The aim is to find which of 11 crystals of space group C2/m has a mean nearest-neighbour distance of 2.5520 Å, within 0.0300 Å. The mean nearest-neighbour distance is calculated for one candidate at a time, with MACE-MPA-0 in MACE.

For all candidates, the mean atomic mass is known in advance. It is listed in the following table.

```
candidate   mean atomic mass (u)
AlRh                          65
Nb3Mo4                        95
NiCu6                         63
Zr4CN3                        52
ZrSi3Ge2N8                    31
ZnGa4CdO8                     42
Zr2CN                         52
Al2NiS4                       34
In2Ni3Bi2                    118
Fe2PdPt                      103
Zr2TiTaO8                     45
```

The choice of candidates rests on earlier results for crystals of space group C2/m. In these, the mean nearest-neighbour distance is mostly larger where the mean atomic mass is higher. The search starts with Zr4CN3, which gives 2.3071 Å. Being below the target, this calls for a candidate with a higher mean atomic mass. NiCu6, at 63 u, gives 2.5376 Å. The target was 2.5520 Å, and this result lies within the tolerance. This crystal is therefore the one that was sought.